We look for the pressure that brings the lattice parameter a of Pb5Te4S (I4/mmm) to 4.43 Å, within 0.01 Å, using PBEsol calculations in SIESTA 5.4.2. Only the settings 0, 1.5, 3 and 4.5 GPa are available for calculation.

Starting at 0 GPa, we get 4.51 Å. The value so far is too high. Since pressure usually shortens the lattice parameters, the next run moves to 1.5 GPa, which gives 4.46 Å. Fitting a straight line to the last two runs, we expect the target at about 2.4 GPa. The run at 3 GPa, the nearest setting, returns 4.43 Å. This one is within the tolerance, and the search finishes.

The table below lists every run described above, in the order we carried them out.

| pressure (GPa) | a (Å) |
|---|---|
| 0 | 4.51 |
| 1.5 | 4.46 |
| 3 | 4.43 |